Screening of crystals that contain oxygen for a target minimum direct gap

Target: a minimum direct gap of 1.56 eV, within 0.08 eV. Candidates: 8 crystals that contain oxygen. Method: AM05 in ABINIT 10.8.3, one candidate per run. Geometry relaxation had been carried out with HSE06 and was not repeated here. The mean atomic mass of each candidate is already known and is listed below.

| candidate | structure | mean atomic mass (u) |
|---|---|---|
| SnO2 | I-42d | 50.24 |
| BaO | NiAs type | 76.66 |
| SrBi2O6 | P-31m | 66.84 |
| SiO2 | I-42d | 20.03 |
| SrSnO3 | I4/mcm | 50.87 |
| W2SO5 | P4mm | 59.97 |
| Na2CO3 | P6_3/mmc | 17.66 |
| Sr2CuAuO4 | C2/m | 62.47 |

The selection uses a trend from earlier results for crystals that contain oxygen: where the mean atomic mass is higher, the minimum direct gap is mostly smaller.

For W2SO5, the first candidate, the calculated minimum direct gap is 0.58 eV. Below target. Next is SnO2, with a lower mean atomic mass (50.24 u). Result: 2.61 eV. The linear estimate is a mean atomic mass of about 55.27 u. Among the candidates not yet calculated, SrSnO3 is closest with 50.87 u. It gives 1.89 eV. The three runs completed do not yield the wanted crystal. Taken together with the search rule, they bound its mean atomic mass between 50.87 u and 59.97 u. None of the candidates not yet computed has a mean atomic mass in that interval, so the search stops here. The closest result was SrSnO3's, at 1.89 eV.